# Crystals that contain germanium with a target minimum direct gap: a computational search

To identify which of 12 crystals that contain germanium has a minimum direct gap of 4.2 eV within 0.2 eV, we compute the minimum direct gap of individual candidates sequentially with AM05 in VASP 6.6.1. The geometries used here were obtained from an earlier relaxation with PBEsol. The candidates and their known mean atomic mass are listed as follows.

| candidate | mean atomic mass (u) |
|---|---|
| Ge2TeS (Cm) | 76.23 |
| Mg2SiGeO6 (R3) | 24.53 |
| Si7Ge9 (Pm) | 53.14 |
| Ge3Te2S (Cm) | 84.19 |
| Mg2ZnGeO4 (P4mm) | 31.33 |
| SiGe7 (Cm) | 67.06 |
| Si5Ge (C2/m) | 35.51 |
| Si5GeN8 (Pm) | 23.22 |
| Si3Ge3N8 (C2) | 29.59 |
| GeSn2N4 (P2_1/m) | 52.30 |
| SiGeO4 (C222_1) | 27.45 |
| GeSnO4 (P2_1/c) | 42.56 |

For crystals that contain germanium, prior data suggest that the mean atomic mass and the minimum direct gap move in opposite directions: a higher mean atomic mass mostly coincides with a smaller minimum direct gap. This relation is used to guide the search. We begin with GeSnO4, for which the minimum direct gap comes out as 1.1 eV. The value lies below the target. The next candidate, Mg2SiGeO6, has a lower mean atomic mass of 24.53 u and gives 4.8 eV. A linear estimate places the target at a mean atomic mass of about 27.45 u. Among the candidates still available, SiGeO4 (27.45 u) lies nearest and returns 4.2 eV. Its result meets the target of 4.2 eV, so this is the crystal that was looked for.